At which biaxial strain in the (001) plane does the density of Ni3PdSi2Ge2 (Pm) come to 7.40 g/cm³, within 0.01 g/cm³? This is answered with PBE in Quantum ESPRESSO. The calculations cover only the settings -1, 0, +1 and +2 %.

A first run is made at 0 %. The result is 7.34 g/cm³.
The next run uses -1 % and gives 7.40 g/cm³. This choice follows from the last result, which was too low, and from the fact that stretching a crystal usually lowers its density.
With this, the target is reached. Two runs were needed in total.